### Search among crystals of space group Cm that contain arsenic for a given Young's modulus

Calculations with PET-OMat-S in UPET, one candidate at a time, look for a Young's modulus of 122 GPa within 3 GPa among 10 crystals of space group Cm that contain arsenic.

Known mean nearest-neighbour distances of the candidates, taken from earlier calculations, are listed below.

```
candidate,mean nearest-neighbour distance (Å)
Al5GaAs4P2,2.4181
In6Sb5As,2.8095
NbVAs4,2.5934
AlGaIn4Sb4As2,2.6523
Cs4Sb3As3,3.0739
GaInAsN,2.1893
AlIn4SbAs5P,2.5967
Al3GaB2As6,2.2594
Zn3Ga3SbAs2S3,2.4215
Al2Ga4As5P,2.4543
```

Previous results for crystals of space group Cm that contain arsenic mostly pair a larger mean nearest-neighbour distance with a lower Young's modulus, and candidates are chosen accordingly.

Cs4Sb3As3 first. Its Young's modulus comes out as 13 GPa. Below the target, so a smaller mean nearest-neighbour distance is tried next. Al2Ga4As5P, at 2.4543 Å, gives 100 GPa. The last two results, joined linearly, point to a mean nearest-neighbour distance of about 2.2976 Å. Of those left, Al3GaB2As6 is closest (2.2594 Å). Result 122 GPa. Close enough to 122 GPa, so this is the crystal sought.